**Finding a crystal with a set substitution energy among carbon-doped crystals that contain boron**

This search asks which of 10 carbon-doped crystals that contain boron has a substitution energy of 1.3 eV, within 0.1 eV. We calculate the substitution energy with PET-OMat-S in UPET 0.3.1, one candidate at a time. Earlier calculations give the change in volume per atom of each candidate, listed below.

\begin{tabular}{lrrr}
\hline
candidate & crystal structure & defect & change in volume (\%) \\
\hline
Zn3BN3 & P4/mmm & C-doped, cell of 28 atoms & 0.451 \\
SiB3 & Imma & C-doped, cell of 32 atoms & -0.761 \\
MnB2 & P6/mmm & C-doped, cell of 24 atoms & 1.105 \\
Ga3BAs4 & P-43m & C-doped, cell of 32 atoms & -4.058 \\
Sc3InB & Pm-3m & C-doped, cell of 35 atoms & -1.213 \\
LaB6 & Pm-3m & C-doped, cell of 28 atoms & -1.141 \\
BN & Cmc2\_1 & C-doped, +1\% biaxial strain in the (11-20) plane, cell of 32 atoms & 0.494 \\
ReB2 & P6\_3/mmc & C-doped, cell of 24 atoms & -0.611 \\
HfB2 & P6/mmm & C-doped, cell of 24 atoms & -0.994 \\
Mo3B2 & P4/mbm & C-doped, cell of 30 atoms & -0.410 \\
\hline
\end{tabular}

For carbon-doped crystals that contain boron, earlier results link a larger change in volume per atom to a higher substitution energy in most cases, and the choice of the next candidate follows this trend.

We start with C-doped ReB2, whose substitution energy comes out as 1.7 eV. That is too high, so the next candidate has a smaller change in volume per atom: C-doped HfB2, at -0.994 %. It gives 1.8 eV. Contrary to the rule of thumb, C-doped HfB2 moves the result away from the target, so the change in volume per atom does not tell the whole story. Since the value is too high, we move to a smaller change in volume per atom and calculate C-doped Sc3InB (-1.213 %), which yields -1.5 eV. Too low, so we choose C-doped LaB6, whose change in volume per atom is larger at -1.141 %. Its result is 1.3 eV. That matches the target of 1.3 eV within the tolerance, and the search ends after four runs.